**Screening crystals of space group Pmm2 that contain phosphorus for a target band gap**

The search covers 15 crystals of space group Pmm2 that contain phosphorus. Sought: a band gap of 1.569 eV within 0.060 eV, calculated with PBE in Quantum ESPRESSO 7.5, one candidate per run. Before these calculations, each structure was relaxed with PBEsol. Known in advance for all candidates: the mean atomic mass.

```
candidate,mean atomic mass (u)
AlGaAsP,50.7
LuGaAsP,87.6
TaNb3As2P2,83.9
In4SbAsP2,89.7
TaNbP2,84.0
AlGaIn2As2P2,67.3
AlGaSbP,62.4
GaInAsP,72.6
GaBSbP,58.3
TaNbAsP,94.9
Al2GaInP4,45.3
Al5GaP6,32.5
AlInSbP,73.6
GaSb3As3P,86.3
AlBiAsP,85.5
```

Guide for the search: in crystals of space group Pmm2 that contain phosphorus, earlier results pair a higher mean atomic mass mostly with a smaller band gap.

The first candidate, GaBSbP, gives 0.000 eV. Since the value is below the target, Al5GaP6 follows, with its lower mean atomic mass of 32.5 u. It gives 1.570 eV. This crystal is the one sought. Search complete.